# Finding the number of layers that gives PtSeS (P-3m1) a wanted band gap

At which number of layers does the band gap of PtSeS (P-3m1) reach 1.8 eV, within 0.1 eV? We answer this with r2SCAN+D3(BJ) calculations in GPAW. Keep in mind that runs can be done at 1, 2, 3 and 4 layers and nowhere in between.

We start at 4 layers and get 0.5 eV. The first result, taken at an end of the range, was too low. That leaves settings on one side only, so we go on with 3 layers, which yields 0.6 eV.

That step went the right way but not far enough, so we go on to 2 layers. It gives 1.2 eV. The step helped but was too short. Continuing to 1 layer gives 1.8 eV. This is within the tolerance, so the search stops here.